We seek, among 11 films with (001) faces, a crystal whose surface energy equals 0.32 J/m² to within 0.04 J/m². Each candidate is computed in turn with PBE in GPAW 26.7.0.

Earlier calculations give the mean nearest-neighbour distance of each candidate, as listed below.

```
candidate        crystal structure    film  mean nearest-neighbour distance (Å)
In(001)                        fcc  12.0 Å                                3.371
RhGe(001)                     Pnma  13.0 Å                                2.473
Al3Ru2(001)                 I4/mmm  14.4 Å                                2.543
YNbO4(001)                    P2/c   5.3 Å                                1.924
CsAlBr4(001)                  Pnma  15.4 Å                                2.585
BaSi(001)                     Cmcm  12.5 Å                                2.903
Fe2CuAuBi2(001)              P-4m2  15.2 Å                                2.713
ZrGeO4(001)                 I4_1/a  10.7 Å                                1.857
BaZrS3(001)                   Pnma  10.6 Å                                2.612
Ga(001)                       Cmce   4.6 Å                                2.540
CuP2(001)                   P2_1/c  13.9 Å                                2.230
```

The choice of candidates relies on a trend from earlier results for films with (001) faces: a larger mean nearest-neighbour distance mostly goes with a lower surface energy.

First in line is RhGe(001), with a surface energy of 1.45 J/m².

Next is In(001), whose mean nearest-neighbour distance of 3.371 Å is larger. Its result is 0.33 J/m².

Since this agrees with the target of 0.32 J/m², the search ends with this crystal.